Which of 11 crystals that contain hafnium has a formation energy of -2.5659 eV/atom, within 0.1000 eV/atom? The formation energy is calculated for one candidate at a time with PBEsol in CP2K.

The volume per atom of each candidate is known from earlier calculations and is listed in the following table.

\begin{tabular}{lr}
\hline
candidate & volume per atom (Å³) \\
\hline
Hf5Ge2SnC2 (R3m) & 20.136 \\
HfMn (WC type) & 17.415 \\
ZrHf2WN4 (P2/m) & 11.060 \\
HfSi2C3 (P3m1) & 12.061 \\
HfSi2SnO8 (Immm) & 10.172 \\
HfSiO4 (I4\_1md) & 10.129 \\
HfSi (Pnma) & 16.806 \\
HfPbSbN (P3m1) & 23.304 \\
HfSnTe4 (Imma) & 32.249 \\
HfTaCN (P4/mmm) & 11.127 \\
HfZnN2 (P3m1) & 11.867 \\
\hline
\end{tabular}

Earlier results for crystals that contain hafnium show that those with a larger volume per atom mostly have a higher formation energy. This tendency guides the choice among the candidates.

We start with HfSiO4, which gives -3.0588 eV/atom. With the result below the target, we continue with HfSi2C3, whose volume per atom is larger at 12.061 Å³. It gives -0.0926 eV/atom. The last two results define a straight line that reaches the target at a volume per atom of about 10.450 Å³. The nearest candidate still available is HfSi2SnO8, with 10.172 Å³, and its result is -2.5243 eV/atom. This crystal matches the target of -2.5659 eV/atom within the tolerance and is the one that was looked for.